Finding the pressure that gives Na3SbO3 (I-43m) the wanted volume per atom

Here we search for the pressure that gives Na3SbO3 (I-43m) a volume per atom of 13.8 Å³, within 0.1 Å³. Each run is a calculation with PBEsol in Quantum ESPRESSO 7.5. One practical point before we go on: calculations can be done only at 0, 3, 6 and 9 GPa.

The calculation at 0 GPa comes first and gives 15.3 Å³. The current result is too high. We can use what we know, namely that pressure lowers the volume per atom, to pick 6 GPa as the next setting. It gives 13.8 Å³. That is close enough to the target of 13.8 Å³, so the search stops here after two runs.